This study seeks the strain along [001] under uniaxial stress that brings the volume per atom of BaSrZr2O6 (P4/mmm) to 14.898 Å³, within 0.010 Å³, by means of MACE-MPA-0+D3(BJ) calculations with MACE. Calculations could be carried out only at 0, +0.8, +1.6 and +2.4 %.

An initial calculation at 0 % yields 14.856 Å³. The current value is too low. As stretching a crystal usually gives it more volume, the appropriate next setting is +0.8 %, for which the calculation returned 14.927 Å³. Results for the neighbouring settings 0 % and +0.8 % lie on either side of the target of 14.898 Å³, and neither is within the tolerance. The best available setting is thus +0.8 %, which gives 14.927 Å³. Interpolating linearly between the two results yields an estimate of about +0.47 %.